Using r2SCAN in GPAW, we calculate the effective electron mass of 10 crystals of four elements one by one until a value of 0.332 mₑ, within 0.030 mₑ, is found.

Earlier calculations provide the band gap for every candidate. These values are collected below.

| candidate | band gap (eV) |
|---|---|
| BaSrTi2O6 (P4mm) | 2.24 |
| AlGaIn2S6 (P1) | 1.97 |
| Pb4TeSe2S (P4/mmm) | 0.34 |
| Rb3KSn2I12 (P1) | 1.01 |
| Na2Li2TeSe (R3m) | 2.70 |
| TiSiN2O (Cc) | 2.83 |
| MgZn4CdO6 (P2/m) | 1.28 |
| ZrSi2GeO8 (P3m1) | 4.83 |
| HfTiPb2O6 (Fm-3m) | 2.79 |
| YScIn2N4 (Pm) | 1.60 |

Earlier results for crystals of four elements show that those with a larger band gap mostly have a larger effective electron mass. This tendency guides the choice among the candidates.

A first calculation for YScIn2N4 yields 0.263 mₑ. The result lies below the target. Moving to a larger band gap, we calculate AlGaIn2S6 (band gap 1.97 eV) and find 0.293 mₑ. From the last two results, a linear estimate suggests a band gap of about 2.45 eV. We therefore calculate BaSrTi2O6, whose band gap of 2.24 eV is the closest left, and obtain 0.634 mₑ. For the wanted crystal, the guiding rule and the computed results point to a band gap in the range from 1.97 eV to 2.24 eV. None of the candidates not yet tried lies within that range, and so the search stops after the three runs. The nearest value we obtained was 0.293 mₑ, for AlGaIn2S6.